The strain along [001] under uniaxial stress is varied until the uniaxial stress of MnCu7Sb4 (Amm2) equals 1.034 GPa to within 0.200 GPa. Each run is a calculation with PBE in VASP 6.6.1. The set of admissible settings is restricted to -2, -1, +1 and +2 %.

At +2 %, the starting point, the calculation returns 1.801 GPa. The present value is too high. As more stretching needs more tensile stress, the appropriate next setting is +1 %. The calculation at this setting gives 0.921 GPa. The deviation from 1.034 GPa is within the tolerance. The search is therefore complete after two runs.